## Search for a given Young's modulus among crystals that contain nitrogen

Among 9 crystals that contain nitrogen, one is sought whose Young's modulus equals 209.6 GPa, to within 20.0 GPa. Candidates are calculated one after another with HSE06, using the unnamed plane-wave code.

The mean nearest-neighbour distances of the candidates are known from previous calculations and are given below.

\begin{tabular}{lr}
\hline
candidate & mean nearest-neighbour distance (Å) \\
\hline
Ti3C2N (I4/mmm) & 2.13 \\
Ti3GeN4O2 (P1) & 1.81 \\
Ti3MoN4 (P-6m2) & 2.12 \\
HfTi2N (Cmmm) & 2.10 \\
YTaN2 (P6\_3/mmc) & 2.26 \\
TaN (WC type) & 2.22 \\
V6CN2 (P-31m) & 1.97 \\
ZrCdN2 (P3m1) & 2.19 \\
MgTiN2 (P3m1) & 2.02 \\
\hline
\end{tabular}

For crystals that contain nitrogen, the mean nearest-neighbour distance and the Young's modulus have been found to rise together in most cases, which informs the selection of the next candidate. The initial candidate, TaN, gives a value of 665.2 GPa. Because this value is above the target, the next calculation concerns V6CN2, whose mean nearest-neighbour distance is smaller, at 1.97 Å. It returns 391.0 GPa. Since the value exceeds the target, the search turns to a crystal with a smaller mean nearest-neighbour distance, namely Ti3GeN4O2 (1.81 Å). The result is 97.6 GPa. Taken together with the guiding rule, the results place the mean nearest-neighbour distance of the desired crystal between 1.81 Å and 1.97 Å, in keeping with the target of 209.6 GPa. No candidate yet to be examined has a mean nearest-neighbour distance in this range, and the search therefore concluded without a result. Of the crystals computed, Ti3GeN4O2 came closest, with 97.6 GPa.